# Which of the magnesium vacancies has the wanted defect formation energy

The aim is to find, among 13 magnesium vacancies, a crystal whose defect formation energy is 1.9 eV, to within 0.3 eV. Candidates are calculated one after the other using MACE-MPA-0 in MACE 0.3.16. Here are the candidates together with their outward shift of the neighbours, as found in earlier calculations.

| candidate | crystal structure | defect | mean outward shift of neighbours (Å) |
|---|---|---|---|
| Mg2SiGeO6 | R3 | Mg vacancy (site 2 of 2), cell of 39 atoms | 0.07 |
| Mg2MnB6 | C2/m | Mg vacancy, cell of 26 atoms | 0.00 |
| Mg5ZnO6 | C2/m | Mg vacancy (site 1 of 3), cell of 23 atoms | 0.11 |
| Li11Mg | P-6m2 | Mg vacancy, cell of 47 atoms | -0.02 |
| Mg4Si3SnN8 | P-4 | Mg vacancy (site 3 of 3), cell of 31 atoms | 0.02 |
| Mg14SiBi | Amm2 | Mg vacancy (site 6 of 7), cell of 31 atoms | -0.15 |
| Mg10InAs | Amm2 | Mg vacancy (site 3 of 7), cell of 35 atoms | -0.05 |
| Mg2TiSiO6 | R3 | Mg vacancy (site 2 of 2), cell of 39 atoms | 0.08 |
| MgZn | P6_3/mmc | Mg vacancy (6-fold site), cell of 35 atoms | -0.16 |
| MgTe | wurtzite | Mg vacancy, −0.75% biaxial strain in the (0001) plane, cell of 35 atoms | -0.14 |
| MgZn2O3 | I-4m2 | Mg vacancy, −2.4% biaxial strain in the (001) plane, cell of 29 atoms | 0.15 |
| MgScB4 | Pmmm | Mg vacancy, cell of 23 atoms | 0.02 |
| Mg3Zn4CdO8 | Pm | Mg vacancy (site 2 of 3), cell of 31 atoms | 0.33 |

As a guide, earlier results show that magnesium vacancies with a larger outward shift of the neighbours mostly have a higher defect formation energy.

The search starts with the Mg vacancy in Mg2TiSiO6, which gives 7.3 eV. Too high. Moving to a smaller outward shift of the neighbours, the next choice is the Mg vacancy in MgZn (-0.16 Å), which yields 0.2 eV. From a straight line through the last two points, the target corresponds to an outward shift of the neighbours of roughly -0.10 Å. Among the remaining crystals, the Mg vacancy in MgTe with -0.14 Å comes closest. It gives 2.2 eV. That matches 1.9 eV within the tolerance, so this crystal is the one sought, found after three runs.